### Target minimum direct gap for Cs2IBr (Heusler) and the biaxial strain in the (001) plane that yields it

Question: at which biaxial strain in the (001) plane does the minimum direct gap of Cs2IBr (Heusler) reach 5.725 eV, within 0.020 eV? Calculations with PBEsol0 in PySCF answer it. Geometries were not relaxed here. They were taken from a relaxation with PBEsol. Runs are available only at -1.6, -0.8, 0, +0.8 and +1.6 %.

The search starts at -0.8 %. The result is 5.882 eV.

The result is too high. One point does not give a direction. So the next run is at +0.8 %, giving 5.781 eV.

The last two runs, joined by a straight line, point to about +1.69 %. The closest available setting is +1.6 %, which gives 5.694 eV.

No setting meets the target. The target of 5.725 eV lies between the results for +0.8 % and +1.6 %, but neither is within the tolerance. The closest is +1.6 %, with 5.694 eV. A straight line between the two results reaches 5.725 eV at about +1.31 %.